**Going through crystals of space group P4/nmm to match an elastic constant C12**

Let's search 13 crystals of space group P4/nmm for one whose elastic constant C12 comes to 152 GPa, within 6 GPa, calculating one candidate at a time with r2SCAN in the unnamed plane-wave code. Earlier calculations have the mean nearest-neighbour distance for all the candidates, listed below.

| candidate | mean nearest-neighbour distance (Å) |
|---|---|
| TaSN | 2.2793 |
| TaNb | 2.8570 |
| WSiAs | 2.5652 |
| ThPb2 | 3.2438 |
| RbMgBi | 3.2618 |
| ThNCl | 2.6356 |
| YTiGa | 2.8447 |
| ThSb2 | 3.1919 |
| NaMgSb | 2.9845 |
| ZrSnTe | 3.0118 |
| ThSbTe | 3.2414 |
| TiRuGe | 2.5858 |
| LaMgBN | 1.9713 |

Here is what guides the choice: among crystals of space group P4/nmm, a larger mean nearest-neighbour distance mostly goes with a lower elastic constant C12, going by earlier results.

1. Starting with TiRuGe, we get an elastic constant C12 of 98 GPa.
2. The result lies below the target. The next candidate therefore has a smaller mean nearest-neighbour distance, namely TaSN at 2.2793 Å, and gives 191 GPa.
3. The value is too high. A crystal with a larger mean nearest-neighbour distance is taken next, WSiAs (2.5652 Å), and gives 154 GPa.

Finally, WSiAs comes out at 154 GPa, close enough to 152 GPa, and we stop after three runs.